We seek, among 16 films with (11-20) faces, one with an electron affinity of 2.32 eV (tolerance 0.09 eV). Candidates are calculated one by one with PW91 in SIESTA. Structural relaxation had been carried out beforehand with PBE.

From earlier calculations, the band gaps of the candidates are as follows.

| candidate | crystal structure | film | band gap (eV) |
|---|---|---|---|
| AlGa2SbP2(11-20) | P3m1 | 8.1 Å | 0.997 |
| Sc3Al2GaN6(11-20) | – | 9 Å, Ga at the surface | 0.973 |
| Si2GeC(11-20) | R3m | 3.6 Å | 0.842 |
| LiO(11-20) | P6_3/mmc | 6.3 Å | 2.170 |
| ScAlInN3(11-20) | P3m1 | 9.4 Å | 0.395 |
| CaHCl(11-20) | P6_3/mmc | 3.8 Å | 3.112 |
| InBPN(11-20) | P3m1 | 8.4 Å | 0.520 |
| ZnSiN2(11-20) | R3m | 6.2 Å | 1.492 |
| AlInSbAs(11-20) | R3m | 6.5 Å | 0.274 |
| Li2TaSbO6(11-20) | R-3 | 10.4 Å | 2.129 |
| Cd5Te2Se2S(11-20) | R3m | 8.9 Å | 1.454 |
| Sc3Al2BN6(11-20) | – | 9 Å, B at the surface | 0.789 |
| SiC3(11-20) | R3m | 5.7 Å | 0.477 |
| Zn5SeS4(11-20) | R3m | 5.8 Å | 2.621 |
| Al2BAs3(11-20) | P3m1 | 5.8 Å | 0.206 |
| NaHClF(11-20) | R3m | 8.1 Å | 5.091 |

Earlier results suggest that, for films with (11-20) faces, a larger band gap usually comes with a smaller electron affinity, so we choose accordingly. Candidate 1 is NaHClF(11-20), with an electron affinity of 2.02 eV. Below target, so the next candidate has a smaller band gap. This is CaHCl(11-20), at 3.112 eV, giving 2.35 eV. This is the crystal we were looking for, so the search ends here.